### Pressure and the volume per atom of Sr2TiSnO6 (P4/mmm)

The task is to locate the pressure for which the volume per atom of Sr2TiSnO6 (P4/mmm) equals 11.997 Å³, with a tolerance of 0.030 Å³. All runs use PBEsol in GPAW. Runs can be carried out at 0, 3, 6 and 9 GPa, and at no other settings.

The first run, at 0 GPa, gives 12.595 Å³. It is known that pressure lowers the volume per atom. With the current value too high, the search therefore continues at 6 GPa, where the result is 12.193 Å³. The last two runs, joined by a straight line, point to roughly 8.9 GPa. Since 9 GPa is the nearest setting available, it is calculated next and gives 12.015 Å³. That value is acceptable, and the search is complete.